Tuning the basal-plane lattice thermal conductivity at 300 K of CdCl2 (R-3m) by pressure

Using UPET 0.3.1 with PET-MAD-S 1.6+D3(BJ), we change the pressure for CdCl2 (R-3m) until its basal-plane lattice thermal conductivity at 300 K lies within 0.07 W/(m K) of 4.13 W/(m K). The available settings are 0, 1.5, 3 and 6 GPa, and no others.

The run at 3 GPa comes first and returns 4.33 W/(m K). Since one run cannot tell which way lowers the value, the next run is at 0 GPa, giving 3.42 W/(m K). The next run, at 1.5 GPa, lies inside the bracket formed by 0 GPa and 3 GPa, which contains the target. It gives 3.99 W/(m K). Neither 1.5 GPa nor 3 GPa, two neighbouring settings, gives a result within the tolerance, although 4.13 W/(m K) lies between their results. 1.5 GPa comes closest with 3.99 W/(m K). The interpolated setting is about 2.1 GPa.